Searching crystals that contain gallium for one with the wanted formation energy

The question was which of 15 crystals that contain gallium has a formation energy of -0.59 eV/atom, to within 0.05 eV/atom. I calculated the formation energy for one candidate at a time with rSCAN in VASP 6.6.1.

Earlier calculations already give us the mean nearest-neighbour distance for every candidate, listed here:

\begin{tabular}{lr}
\hline
candidate & mean nearest-neighbour distance (Å) \\
\hline
AlGaCu2Se4 (I-4) & 2.4099 \\
AlGaSbAs (R3m) & 2.5191 \\
Li2Ga (P-62m) & 2.6897 \\
Ga3In2Sb3N8 (Pm) & 2.0029 \\
GaBP2 (P-4m2) & 2.1112 \\
YGa2N3 (P-3m1) & 2.2027 \\
Al3Ga3In2N8 (Pm) & 1.9289 \\
Ga3SbAs2 (P3m1) & 2.4855 \\
Ga2TeS (P4/mmm) & 2.7941 \\
ScAlGa2N4 (Pm) & 1.9296 \\
AlGaInAs3 (P3m1) & 2.4857 \\
GaAs (NiAs type) & 2.6753 \\
Ga4SbAs3 (P-43m) & 2.4956 \\
AlGaO3 (R3m) & 1.8972 \\
GaAs (rock salt) & 2.6638 \\
\hline
\end{tabular}

I chose candidates with one trend in mind: in earlier results for crystals that contain gallium, those with a larger mean nearest-neighbour distance tend to have a higher formation energy.

For AlGaSbAs, the first candidate, the formation energy came out as -0.33 eV/atom. Since the result is above the target, I picked AlGaCu2Se4, whose mean nearest-neighbour distance is smaller, at 2.4099 Å. It came out at -0.67 eV/atom. A linear estimate from the last two points suggests a mean nearest-neighbour distance of roughly 2.4356 Å. The closest remaining candidate is Ga3SbAs2 at 2.4855 Å, which gave -0.35 eV/atom. I've come to the end of the search without finding a match. Going by the results so far and the rule we've been searching by, the crystal we want should have a mean nearest-neighbour distance between 2.4099 Å and 2.4855 Å, but none of the candidates I haven't yet tried falls in that range. Over three runs in all, the nearest I got was AlGaCu2Se4, at -0.67 eV/atom.